Using Quantum ESPRESSO and PBE, the formation energy is calculated for candidates from a set of 13 crystals of space group P3m1 that contain sulfur, one at a time, until a value within 0.0300 eV/atom of -1.3791 eV/atom is found.

The following table gives the mean atomic mass of every candidate, which is available in advance.

```
candidate,mean atomic mass (u)
Mg3SeS2,36.0
MgZn2S3,41.9
SnPb2SeS2,112.7
Ni3Se2S,61.0
KLiSO,23.5
Mn3TeS2,59.4
Zn6TeSe4S,72.3
GaAuS2,82.7
MgZn3Se2S2,55.3
Cu6TeS5,55.8
CdPbS2,95.9
Hg2SeS,128.1
LiGaTeS,59.1
```

For crystals of space group P3m1 that contain sulfur, earlier results indicate that mean atomic mass and formation energy mostly rise together: a higher mean atomic mass goes with a higher formation energy. This relation is used to select candidates.

1. Candidate 1: Hg2SeS. Calculated formation energy: -0.1550 eV/atom.
2. To lower the result, Mg3SeS2 is chosen, whose mean atomic mass is lower (36.0 u). Its value is -1.3655 eV/atom.

This is the crystal that was looked for. No further candidates are examined.